Finding the pressure at which Rb2Se (antifluorite) reaches a target bulk modulus

This section seeks the pressure that brings the bulk modulus of Rb2Se (antifluorite) to 17.8 GPa, within 0.4 GPa. The calculations are done with PBEsol in Quantum ESPRESSO 7.5. Within this work, runs are possible at 0, 0.5, 1 and 2 GPa and at no other settings.

Starting at 1 GPa, the calculation gives 19.8 GPa. One run does not reveal in which direction a lower value lies, so a second run is made at 0 GPa. The result is 15.4 GPa. A straight line through the last two runs reaches the target at about 0.55 GPa. The nearest available setting is 0.5 GPa, and it gives 17.7 GPa. This is within the tolerance, so the search ends here.